Sought here is a crystal among 14 crystals that contain antimony with a band gap of 0.74 eV, within 0.05 eV. Values come from HSE06 in PySCF 2.15.1, one candidate at a time. All crystal structures had been relaxed with PBEsol before these calculations. The table below lists the mean atomic mass of each candidate, which is already known.

| candidate | mean atomic mass (u) |
|---|---|
| GaIn2Sb2As (P3m1) | 103.0 |
| BSb (zinc blende) | 66.3 |
| Al4SbAs3 (P3m1) | 56.8 |
| AlGa2InSb4 (P3m1) | 96.0 |
| In4SbAs2P (P3m1) | 95.2 |
| AlBSbP (I2_12_12_1) | 47.6 |
| In4Sb3As (P-43m) | 112.4 |
| Al4SbP3 (P-43m) | 40.3 |
| GaAlSb2 (P3m1) | 85.1 |
| In3SbAs2 (P3m1) | 102.7 |
| AlIn3Sb4 (P3m1) | 107.3 |
| AlGaSbP (P3m1) | 62.4 |
| Al4Sb3P (P-43m) | 63.0 |
| AlTlSb2 (P-4m2) | 118.7 |

Earlier results for crystals that contain antimony show that those with a higher mean atomic mass mostly have a smaller band gap. This guides the choice.

1. A first calculation, for In4Sb3As, returns 0.00 eV.
2. Too low. Turning to a lower mean atomic mass, the next candidate is GaAlSb2 (85.1 u), which gives 0.75 eV.

With a result matching 0.74 eV, this crystal is the one looked for. It took two runs.